# Finding the pressure that gives TiNb3N4 (R-3m) a target lattice parameter a

For TiNb3N4 (R-3m), the pressure is varied until the lattice parameter a reaches 3.052 Å within 0.001 Å. Each run is an r2SCAN+rVV10 calculation in VASP 6.6.1. No values are stored for settings other than 0, 1.5, 3 and 6 GPa.

At 3 GPa, the starting run gives 3.062 Å. It is known that pressure usually shortens the lattice parameters. With the current value too high, the next setting is 6 GPa, and it gives 3.052 Å. This is within the tolerance, so the search ends here.